Among 11 films that contain palladium, one with a density of states near the Fermi level of 0.271 states/eV per atom ± 0.020 states/eV per atom is sought. Each candidate is calculated in turn, using r2SCAN in the unnamed code.

The table below lists the mean nearest-neighbour distance of every candidate, taken from earlier calculations.

| candidate | crystal structure | film | mean nearest-neighbour distance (Å) |
|---|---|---|---|
| BaPdAs(11-20) | P-6m2 | 8.6 Å | 2.734 |
| Pd5PtSi3(010) | Amm2 | 5.6 Å | 2.377 |
| PdAsSe(110) | P2_13 | 12.9 Å | 2.429 |
| PdPtGe2(100) | Pmn2_1 | 3.7 Å | 2.520 |
| Co3Pd2PtSeO5(100) | – | 13 Å, Se at the surface | 1.938 |
| MgZnPd2(101) | – | 9 Å, Mg at the surface | 2.598 |
| InPd6Sn2Sb3(100) | – | 8 Å, Sn at the surface | 2.693 |
| MgPd2Pt5(100) | I4/mmm | 5.8 Å | 2.714 |
| Pd2SiGe(010) | Pmc2_1 | 12.5 Å | 2.440 |
| Hf2Ti2PdSi6Ge(100) | – | 9 Å, Pd at the surface | 2.529 |
| ZnAuPd2(101) | – | 9 Å, Au at the surface | 2.580 |

Among films that contain palladium, a larger mean nearest-neighbour distance mostly goes with a higher density of states near the Fermi level, according to earlier results. The search uses this.

Starting with BaPdAs(11-20), the calculation gives 0.701 states/eV per atom. Too high. Next is Pd2SiGe(010), with the smaller mean nearest-neighbour distance of 2.440 Å, giving 0.401 states/eV per atom. The last two results, joined by a straight line, place the target near a mean nearest-neighbour distance of 2.313 Å. Pd5PtSi3(010), with 2.377 Å, is closest of those left. Result: 0.275 states/eV per atom. This crystal satisfies the search for 0.271 states/eV per atom. Total: three runs.